Finding the biaxial strain in the (0001) plane that gives Cd2TeSe (R-3m) a chosen volume per atom

For Cd2TeSe (R-3m), we want the biaxial strain in the (0001) plane that gives a volume per atom of 24.1 Å³ within 0.1 Å³. Calculations with PBEsol in VASP 6.6.1 settle this. We can run the calculations at -2.4, -1.2, 0, +1.2 and +2.4 %, and at no other settings.

Our first run is at 0 %. It yields 24.7 Å³. So far the result is too high, and stretching a crystal usually gives it more volume. That points to -1.2 % as the next setting. It gives 24.4 Å³.

From the last two runs, a linear estimate places the target at about -2.4 %. At -2.4 %, the nearest available setting, we obtain 24.1 Å³. That is close enough to the target of 24.1 Å³, and the search stops.